Which of 10 crystals that contain zirconium has a bulk modulus of 212.06 GPa, within 7.00 GPa? The bulk modulus is calculated for one candidate at a time with SevenNet-l3i5 in SevenNet.

The table below gives the mean nearest-neighbour distance of each candidate, taken from earlier calculations.

```json
[
  {"candidate": "ZrHfGe2O8", "structure": "I-4", "mean nearest-neighbour distance (Å)": 1.853},
  {"candidate": "ZrHfCN", "structure": "P3m1", "mean nearest-neighbour distance (Å)": 2.312},
  {"candidate": "ZrSnPb2O6", "structure": "P4/mmm", "mean nearest-neighbour distance (Å)": 2.245},
  {"candidate": "ZrAg2PbTe4", "structure": "Cmm2", "mean nearest-neighbour distance (Å)": 2.859},
  {"candidate": "ZrAl3", "structure": "Cu3Au type", "mean nearest-neighbour distance (Å)": 2.904},
  {"candidate": "Zr3Mo3Si2C4", "structure": "P-3m1", "mean nearest-neighbour distance (Å)": 2.287},
  {"candidate": "Zr5TiN6", "structure": "P-3m1", "mean nearest-neighbour distance (Å)": 2.271},
  {"candidate": "ZrHfCoNi3Si4", "structure": "P2", "mean nearest-neighbour distance (Å)": 2.379},
  {"candidate": "LaLu3Zr4O14", "structure": "R-3m", "mean nearest-neighbour distance (Å)": 2.152},
  {"candidate": "ZrTiS4", "structure": "P2_12_12", "mean nearest-neighbour distance (Å)": 2.425}
]
```

In crystals that contain zirconium, mean nearest-neighbour distance and bulk modulus mostly move in opposite directions, according to earlier results. So a larger mean nearest-neighbour distance points to a lower bulk modulus. This guides the choice. The search starts with Zr3Mo3Si2C4, whose bulk modulus is 198.56 GPa. The result is below the target, so a crystal with a smaller mean nearest-neighbour distance comes next. This is ZrSnPb2O6, with 2.245 Å. Its result is 149.55 GPa. This is a step away from the target, contrary to the rule of thumb. The mean nearest-neighbour distance of ZrSnPb2O6 did not predict it well. The search continues. We need to go up, so we try ZrHfGe2O8, whose mean nearest-neighbour distance of 1.853 Å is smaller. The calculation gives 212.00 GPa. This crystal is the one sought. No further candidates need checking.